The aim is to find, among 13 crystals that contain ruthenium, one with a formation energy of -0.73 eV/atom, within a tolerance of 0.08 eV/atom. The calculations use PBEsol in SIESTA 5.4.2 and are done one candidate at a time. The table below lists the mean nearest-neighbour distance of each candidate, taken from earlier calculations.

```
candidate  structure  mean nearest-neighbour distance (Å)
NiPdPtRu        Pmmm                               2.6606
Ti2RuBiO6         R3                               2.0171
NbRuO4         I-4m2                               1.9953
Zr6HfRuN8       P2/m                               2.2232
Al2CuRu3      P4/mmm                               2.5635
MnCoRu2         P3m1                               2.4615
RuMo2         I4/mmm                               2.6623
RuW3            P2/m                               2.6819
AlCu2Ru        F-43m                               2.5361
Ru6SiGe2         P-6                               2.4145
LiRuSn4       I4/mcm                               2.7988
TiRuCN           R3m                               2.0223
RuPbSO2       P4/mmm                               2.2182
```

Earlier results for crystals that contain ruthenium show that those with a larger mean nearest-neighbour distance mostly have a higher formation energy. This guides the choice of the next candidate.

1. Starting with RuMo2, we obtain 0.23 eV/atom.
2. The result lies above the target, so the search moves to a smaller mean nearest-neighbour distance. Ru6SiGe2, at 2.4145 Å, gives -0.03 eV/atom.
3. The value is too high, which points to a smaller mean nearest-neighbour distance. The next choice, RuPbSO2 at 2.2182 Å, yields -0.70 eV/atom.

This crystal meets the target of -0.73 eV/atom, and the search stops after three runs.